Which strain along [11-20] under uniaxial stress gives YHSe (P-6m2) a transverse strain of 0.43 %, within 0.04 %? Calculations with PET-OMAD-S+D3(BJ), carried out in UPET 0.3.1, settle this. Calculations are available only at -2.4, -1.2, +1.2 and +2.4 %.

Starting at -1.2 %, the calculation returns 0.20 %. The value so far is too low. It is known that a crystal that is stretched in one direction usually shrinks across it. The next run therefore uses -2.4 %, which gives 0.44 %. With this value the target is reached within the tolerance. The search is complete. Interpolation between the calculated points gives about -2.35 % for a value of exactly 0.43 %.